# Share of Te replaced by P needed to reach a target lattice parameter a in LaTe (rock salt)

Using LDA in Quantum ESPRESSO, we determine at which share of Te replaced by P the lattice parameter a of LaTe (rock salt) comes to 5.9483 Å, within 0.0200 Å. Calculations are available only at the following settings: 0, 25, 50, 75 and 100 %.

Run one is made at 75 %. It gives 6.0508 Å. This is too high, and with only one run it is not yet clear which way to go. A second run is therefore made at 100 %, giving 5.9385 Å. This meets the target within the tolerance, and the search stops after two runs. An interpolation between the runs puts the exact value of 5.9483 Å at about 97.8 %.